Tuning the minimum direct gap of CO2 (P6_222) through the pressure

Using LDA in CP2K 2026.2, we seek the pressure for which the minimum direct gap of CO2 (P6_222) comes to 6.70 eV, allowing a tolerance of 0.01 eV. Runs were possible at 0, 3, 6, 9 and 12 GPa and at no other settings, which limits the question to these points.

The search opens with a run at 0 GPa, which gives 6.49 eV. With the first run at a limit of the range and its value too low, the search could move in one direction only. It turned next to 6 GPa, and the result was 6.61 eV.

The direction was right, the distance not yet sufficient, so the next run at 9 GPa gives 6.66 eV. A straight line through the last two runs reaches the target at about 11.4 GPa. The nearest available setting is 12 GPa, which gives 6.70 eV. After four runs, the setting 12 GPa gives 6.70 eV, which meets the target of 6.70 eV.

The following table summarizes each of the runs described above, listed in the order they were made.

| pressure (GPa) | minimum direct gap (eV) |
|---|---|
| 0 | 6.49 |
| 6 | 6.61 |
| 9 | 6.66 |
| 12 | 6.70 |